# Searching among single layers that contain sulfur for a target minimum direct gap

Among 10 single layers that contain sulfur, a crystal is sought with a minimum direct gap of 1.60 eV, within a tolerance of 0.03 eV. The minimum direct gap of each candidate is calculated in turn with rVV10, using the unnamed code.

Earlier calculations provide the mean nearest-neighbour distance for every candidate, as given in the following table.

| candidate | mean nearest-neighbour distance (Å) |
|---|---|
| Ga4Se3S | 2.4546 |
| SnBiSbS4 | 2.8137 |
| SnS2 | 2.6189 |
| Zr2Hf3SeS9 | 2.5789 |
| Bi4Se3S3 | 2.7568 |
| Sn3Se3S | 2.6972 |
| In2SeS | 2.6305 |
| W2Mo3Se7S3 | 2.5040 |
| MoTeS | 2.5342 |
| Pt2Sn2Se5S3 | 2.5410 |

Earlier results for single layers that contain sulfur show that those with a larger mean nearest-neighbour distance mostly have a smaller minimum direct gap, and this guides the choice of candidates.

The first calculation, for SnBiSbS4, gives a minimum direct gap of 1.01 eV. Since the value falls short of the target, the next candidate should have a smaller mean nearest-neighbour distance. The choice falls on MoTeS (2.5342 Å), which gives 1.26 eV. This result is too low, so a crystal with a smaller mean nearest-neighbour distance is taken next: Ga4Se3S, with a mean nearest-neighbour distance of 2.4546 Å. It gives 1.84 eV. A linear estimate from the last two results suggests a mean nearest-neighbour distance of roughly 2.4875 Å. Among the candidates left, W2Mo3Se7S3 (2.5040 Å) is nearest, and its calculation yields 1.48 eV. The search concluded without a result after four runs. Taken together with the guiding criterion, the computed values indicate a mean nearest-neighbour distance between 2.4546 Å and 2.5040 Å for the sought crystal, but no untried candidate lies within that range. Of the crystals studied, W2Mo3Se7S3 came nearest, with 1.48 eV.